### The pressure at which SiGeSn2 (P-4m2) reaches a target lattice parameter c

At which pressure does the lattice parameter c of SiGeSn2 (P-4m2) come to 6.02 Å, within 0.01 Å? Calculations with r2SCAN+SOC in VASP are used to answer this. Calculations are available only at the following settings: 0, 1.5, 3, 4.5 and 6 GPa.

The first setting tried is 0 GPa, and the value there is 6.07 Å.

The next run uses 3 GPa and gives 5.98 Å. This choice follows from the value so far being too high, since pressure usually shortens the lattice parameters.

A straight line through the last two runs reaches the target at about 1.7 GPa. The nearest available setting is 1.5 GPa, which gives 6.02 Å.

This is within the tolerance, and the search ends after three runs.